### Product of resistivity and mean free path of CuPt (R-3m) as a function of pressure

The question is which pressure brings the product of resistivity and mean free path of CuPt (R-3m) to 7.909 ×10⁻¹⁶ Ω m², within 0.010 ×10⁻¹⁶ Ω m². It is answered with PBEsol in VASP. The data set covers 0, 5, 10, 15 and 20 GPa and no other settings.

The search begins at 15 GPa, with a result of 7.848 ×10⁻¹⁶ Ω m². This is below the target, and the direction is not yet known. The next run is at 20 GPa and gives 7.782 ×10⁻¹⁶ Ω m².

A linear estimate from the last two runs gives about 10.4 GPa. We run at the nearest setting, 10 GPa, and get 7.906 ×10⁻¹⁶ Ω m². This is within the tolerance. The search ends here.